### Searching crystals of three elements for a given band gap

This entry searches 11 crystals of three elements for a band gap of 6.60 eV within 0.30 eV, calculating one candidate at a time by GLLB-SC in GPAW 26.7.0. The structures used here had been relaxed beforehand with HSE06, not with the method of the calculations themselves.

I list the candidates with their mean atomic mass, which is known in advance.

\begin{tabular}{lrr}
\hline
candidate & structure & mean atomic mass (u) \\
\hline
Y2C3N6 & C2/m & 27.08 \\
SiGeO4 & I-4 & 27.45 \\
BaSnF6 & R-3m & 46.25 \\
ZnGeO3 & R-3 & 37.20 \\
K2CO3 & P6\_3/mcm & 23.03 \\
AlAgS2 & P3m1 & 49.74 \\
ZnGeP2 & I-42d & 49.99 \\
Si6Ge5C & P31m & 45.31 \\
BaGeF6 & R-3m & 40.49 \\
HgCN2 & R-3m & 60.15 \\
ZnSiO3 & R-3 & 28.29 \\
\hline
\end{tabular}

The choice is guided by a trend seen earlier for crystals of three elements. Where the mean atomic mass is higher, the band gap is mostly smaller. The first candidate is Si6Ge5C, and its band gap comes out as 0.40 eV. The value falls short of the target. Next comes K2CO3, with a lower mean atomic mass of 23.03 u, and it gives 8.50 eV. The linear estimate through the last two points is a mean atomic mass of 28.26 u. The nearest candidate still open is ZnSiO3, with 28.29 u. The result is 6.47 eV. This crystal meets the target of 6.60 eV, so the search ends here.